Finding the biaxial strain in the (0001) plane at which Al5BN6 (R3) reaches a chosen band gap

Suppose we need Al5BN6 (R3) with a band gap of 4.121 eV, within 0.010 eV. Which biaxial strain in the (0001) plane achieves this? Calculations with PBEsol in Quantum ESPRESSO will tell. Calculations are available only at the following settings: -0.5, 0, +0.5 and +1 %.

At +0.5 %, the first result is 4.210 eV. So far the value is above the target. A second point at −0.5 % gives 4.390 eV. From a linear estimate based on the last two results, the target lies near +0.99 %. At +1 %, the closest setting, the result is 4.120 eV. Here the result meets the target within the tolerance, and the search is complete after three runs.